**Finding the biaxial strain in the (0001) plane that gives Si5Ge (P3m1) the wanted minimum direct gap**

We want to find the biaxial strain in the (0001) plane at which Si5Ge (P3m1) has a minimum direct gap of 1.262 eV, give or take 0.030 eV. To find it, we run PBEsol in VASP 6.6.1. Runs exist for 0, +0.75, +1.5 and +2.25 %. Those are the only settings we can pick from.

So first we try 0 %. That gives 1.373 eV. So the opening run was at the edge of the range, and it gave too high a value. There is no room to go further out, which means every remaining candidate is on one side. We take +0.75 % next and get 1.247 eV.

Since this is within the tolerance of the target value, there is no need for another run. Interpolating between the runs, we'd hit exactly 1.262 eV at about +0.661 %.